Locating a given effective hole mass among crystals that contain yttrium

This record addresses the following question: which of 9 crystals that contain yttrium has an effective hole mass of 0.711 mₑ, within 0.040 mₑ? The effective hole mass is calculated for one candidate at a time with LDA in SIESTA. Prior to these calculations, all structures had been relaxed using PBEsol.

For reference, the band gaps of the candidates, taken from earlier calculations, are as follows.

```
candidate	band gap (eV)
YNbO4 (P2/c)	3.34
Y2Al4GaInN8 (C2/m)	0.72
YAl2GaN4 (P2/m)	0.63
Y2Se3 (P-3m1)	1.01
YScN2 (P3m1)	1.17
YTaO4 (P-4m2)	2.20
Ca2YInSe5 (Cmc2_1)	1.27
YScGaN3 (P3m1)	0.68
YSc3GaN5 (Cm)	0.35
```

In earlier results for crystals that contain yttrium, the effective hole mass was mostly larger when the band gap was larger. This tendency is used to select among the candidates.

YTaO4 is taken first. Its effective hole mass comes out as 1.329 mₑ.

The value is above the target. Next comes a crystal with a smaller band gap: Y2Se3, at 1.01 eV. Its result is 0.256 mₑ.

A linear estimate from the last two results places the target near a band gap of 1.51 eV. The closest remaining candidate is Ca2YInSe5, at 1.27 eV, which yields 0.696 mₑ.

The search therefore ends with this crystal, having required three runs in total.